### A target formation energy among crystals that contain silver

Among 13 crystals that contain silver, we search for one whose formation energy is -0.4751 eV/atom within 0.0300 eV/atom. The candidates are calculated one by one with PBE, using SIESTA.

We start from the known mean atomic mass of each candidate, listed here.

| candidate | structure | mean atomic mass (u) |
|---|---|---|
| Al6Co3AgRu2 | P-3m1 | 54.06 |
| InAg4Ge | P-6m2 | 103.16 |
| ScAg2 | I4/mmm | 86.90 |
| CoAgBr2 | R3m | 81.65 |
| LiAgGeO3 | Pmm2 | 39.24 |
| AgBi2 | P6/mmm | 175.28 |
| Ta12AlAgPt2 | P2/m | 168.53 |
| Ag5AuSn2 | Pmm2 | 121.72 |
| Ag2O | Pn-3m | 77.25 |
| Ag2Au5 | R-3m | 171.51 |
| AgAu3Sn4 | R3 | 146.70 |
| Ni2AgIr3 | P3m1 | 133.65 |
| AgAu2Sn | P-6m2 | 155.13 |

Among crystals that contain silver, a higher mean atomic mass mostly goes with a higher formation energy, according to earlier results. This guided which candidate to try next.

First we calculate Ag2Au5 and obtain -0.0267 eV/atom. The result is above the target. We therefore pick Ag5AuSn2, whose mean atomic mass is lower at 121.72 u, and obtain -0.0332 eV/atom. Too high, so we move to a lower mean atomic mass. The candidate Ag2O has 77.25 u and gives -0.0789 eV/atom. Since the value is too high, the next choice is LiAgGeO3, with a lower mean atomic mass of 39.24 u. Its result is -1.3122 eV/atom. A linear estimate from the last two results gives a mean atomic mass of about 65.04 u. The closest remaining candidate is Al6Co3AgRu2, at 54.06 u. It gives -0.4727 eV/atom. This is the crystal we were looking for, so the search ends here.